Finding the strain along [0001] under uniaxial stress that gives LuAuGe (P6_3mc) a target volume per atom

For LuAuGe (P6_3mc), the strain along [0001] under uniaxial stress is varied until the volume per atom reaches 20.54 Å³ within 0.01 Å³. Each run is a PBE calculation in GPAW 26.7.0. The data set covers -1, -0.5, 0, +0.5 and +1 % and no intermediate settings.

First, at 0 %: 20.48 Å³. So far the result is too low, and stretching a crystal usually gives it more volume. This points to +1 % as the next setting. It gives 20.60 Å³. A straight line through the last two runs reaches the target at about +0.50 %. The nearest available setting is +0.5 %, which gives 20.54 Å³. With the target of 20.54 Å³ met within the tolerance, the search ends.